**Search among crystals of space group Ima2 for a given volume per atom**

Which of 16 crystals of space group Ima2 has a volume per atom of 35.5 Å³, within 0.9 Å³? Runs with PBE in GPAW test one candidate at a time.

For every candidate, the mean atomic mass is known in advance. It is listed below.

| candidate | mean atomic mass (u) |
|---|---|
| SiO2 | 20 |
| Sn2TeS3 | 77 |
| RbNaGeAs2 | 66 |
| AlCuPt | 95 |
| Sn2SeS3 | 69 |
| Mo2TeS3 | 69 |
| CsNaGeAs2 | 76 |
| KNaGeAs2 | 57 |
| GeSnN2 | 55 |
| GaInTeSe | 98 |
| GaAlAs2 | 62 |
| In2TeS | 97 |
| HgCdTe2 | 142 |
| Ga2TeS | 75 |
| HgSnTeSe | 131 |
| Ba2In2O5 | 65 |

Earlier data on crystals of space group Ima2: mean atomic mass and volume per atom mostly rise together. So a higher mean atomic mass points to a larger volume per atom. This guides the selection. First candidate: GaInTeSe. Its volume per atom comes out at 29.0 Å³. The last result is too low, so the search moves to a higher mean atomic mass. HgSnTeSe (131 u) gives 29.8 Å³. Below the target. Next candidate: HgCdTe2, with a higher mean atomic mass of 142 u. Result: 36.3 Å³. This crystal is the one sought. The search ends.